This section searches 13 crystals that contain aluminium for a formation energy of -0.4380 eV/atom, with a tolerance of 0.0500 eV/atom. Each candidate is calculated in turn with PBEsol using VASP.

Earlier calculations give the mean nearest-neighbour distance of each candidate, listed in the following table.

```
candidate               mean nearest-neighbour distance (Å)
AlIn4As3P2 (R3m)                                       2.53
Al4NiCuRhRu (Pmm2)                                     2.53
Al2Ga2In4Sb3As5 (Amm2)                                 2.56
InAlN2 (P4/mmm)                                        2.20
LaAl3Pd2 (P6/mmm)                                      2.72
AlIn3Cu4O8 (P2/m)                                      1.90
AlGa4Sb3P2 (R3m)                                       2.47
Al2GaCo2 (P3m1)                                        2.40
Al3Ga3AsP5 (Cm)                                        2.37
TaAl10W (P312)                                         2.75
AlInBSb3 (Cm)                                          2.44
AlGaFe4O8 (F-43m)                                      1.89
Al5Ga3N8 (P3m1)                                        1.91
```

For crystals that contain aluminium, earlier results indicate that the mean nearest-neighbour distance and the formation energy mostly rise together: a larger mean nearest-neighbour distance tends to accompany a higher formation energy. The choice of candidates follows this. The search starts with Al5Ga3N8, whose formation energy comes out as -1.1785 eV/atom. This result is too low, so the next candidate has a larger mean nearest-neighbour distance: Al3Ga3AsP5, with 2.37 Å. It gives -0.4642 eV/atom. This is the crystal that was looked for, and the search ends.